At which biaxial strain in the (100) plane does the strain normal to the plane of BaCaTi2O6 (Pmm2) come to 1.530 %, within 0.200 %? We determine this with r2SCAN in the unnamed code. The available settings are -2.4, -1.2, +1.2 and +2.4 %, and no others.

The first run, at −1.2 %, gives 0.783 %. The value so far is too low. Since a crystal that is stretched in a plane usually gets thinner across it, the next run moves to −2.4 %, which gives 1.584 %. The result meets the target within the tolerance, and the search stops after two runs. For exactly 1.530 %, interpolation between the runs suggests about −2.32 %.